Our goal here is a volume per atom of 11.43 Å³ for Fe8Co7Ni (P4/mmm), within 0.01 Å³. We vary the biaxial strain in the (001) plane and calculate each setting with PBE in VASP. The settings we can actually compute are -1, 0, +1 and +2 %, and that is the full list.

Running first at +2 %, we get 11.65 Å³.

Right now we are too high. Here the physics helps: stretching a crystal usually gives it more volume. That points us to +1 %, which gives 11.56 Å³.

A straight line through our last two results says about -0.4 %. We pick 0 %, the setting nearest to it, and get 11.47 Å³.

The last step helps but doesn't reach the target, so we continue to -1 %. That gives 11.40 Å³.

Here the search runs out of settings. 11.43 Å³ sits between what -1 % and 0 % give, and those two are neighbours, but each falls outside the tolerance. The best we have is -1 % at 11.40 Å³. A straight line between their results crosses 11.43 Å³ near -0.6 %.